Here the mean nearest-neighbour distance of Ga2AsP (P-4m2) should come out at 2.3867 Å, within 0.0020 Å. The unknown is the biaxial strain in the (100) plane. We search for it with PBEsol runs in Quantum ESPRESSO. Bear in mind that the runs are limited to -1, 0, +1 and +2 %.

The first run is at −1 %. It gives 2.3735 Å.

The result so far is too low. Physics gives a guide here: stretching a crystal usually moves its atoms apart. Following it, we choose 0 % and obtain 2.3875 Å.

This is within the tolerance, so the search ends.